Using PET-OMat-S in UPET, we went through 9 crystals of space group P4mm that contain palladium one candidate at a time, looking for one with a minimum optical phonon frequency of 26.35 cm⁻¹, within 4.00 cm⁻¹.

Each candidate's volume per atom is already available from earlier calculations, and we list these values here.

```
candidate   volume per atom (Å³)
TiCoCuPd                   13.36
Ni3PdPt4                   13.88
MnFe3Ni3Pd                 12.14
FeCo2Pd                    12.33
Co3Pd3Pt2                  13.86
Au5Pd3                     16.89
MnAlNiPd                   13.45
SrZrGa4Pd4                 18.96
AlGaNiPd                   13.50
```

Among crystals of space group P4mm that contain palladium, a larger volume per atom has mostly gone together with a lower minimum optical phonon frequency in earlier results. This trend guides which candidate we try next. First in line is Ni3PdPt4. Its minimum optical phonon frequency is 84.79 cm⁻¹. This is too high, so we turn to a crystal with a larger volume per atom: Au5Pd3, whose volume per atom is 16.89 Å³. It gives 33.43 cm⁻¹. Being above the target, this calls for a candidate with a larger volume per atom. SrZrGa4Pd4, at 18.96 Å³, gives 26.31 cm⁻¹. That result lies within the tolerance, which makes this crystal the one sought. The search took three runs in total.